### Dependence of the mean nearest-neighbour distance of CaZnO2 (Pmmn) on share of O replaced by S

The share of O replaced by S at which the mean nearest-neighbour distance of CaZnO2 (Pmmn) reaches 2.566 Å, within 0.020 Å, is determined from PBEsol calculations performed with VASP. Runs could be performed at 0, 25, 50, 75 and 100 % only.

A value of 2.167 Å results from the initial calculation at 0 %. The value from the first run at an extreme setting was found to be too low, which left settings on one side only. 50 % was taken next and gave 2.258 Å. Proceeding further in the same direction, a calculation at 75 % is performed and gives 2.407 Å. The previous step brought the value closer to the target without reaching it. Continuing to 100 % gives 2.556 Å. The result falls within the tolerance, and the search was terminated at this point.